We ask at which biaxial strain in the (010) plane the mean nearest-neighbour distance of Lu2Si2O7 (C2/m) reaches 1.7441 Å, within 0.0006 Å. We answer this with MACE-MPA-0 calculations in MACE. Calculations are available only at -1, 0, +1 and +2 %.

We begin with +1 %, which gives 1.7478 Å.

The current result is too high. It is known that stretching a crystal usually moves its atoms apart. This points to 0 %, which yields 1.7441 Å. This is within the tolerance, so no further run is needed.